A longitudinal speed of sound of 3.757 km/s, with a tolerance of 0.200 km/s, is to be found among 9 crystals that contain germanium. Each candidate is calculated separately with CHGNet 0.3.0 in the chgnet package. The following table lists the mean atomic mass of the candidates, which is known beforehand.

```
candidate         structure  mean atomic mass (u)
CsGeCl3    cubic perovskite                    62
Si2Ge                  P3m1                    43
SiGe3C4               P-43m                    37
CsRbGeF6              F-43m                    45
WGeO5                  Pmma                    48
ZnGeP2                I-42d                    50
Mg2Ge          antifluorite                    40
GeC               rock salt                    42
SiGe              rock salt                    50
```

Earlier results for crystals that contain germanium indicate that those with a higher mean atomic mass mostly have a lower longitudinal speed of sound, and the choice was guided by this. A first calculation for GeC yields 7.732 km/s. Too high a value is obtained, so the search moves to a higher mean atomic mass. CsGeCl3, at 62 u, gives 3.634 km/s. The search therefore stops here, since this is the crystal that was sought.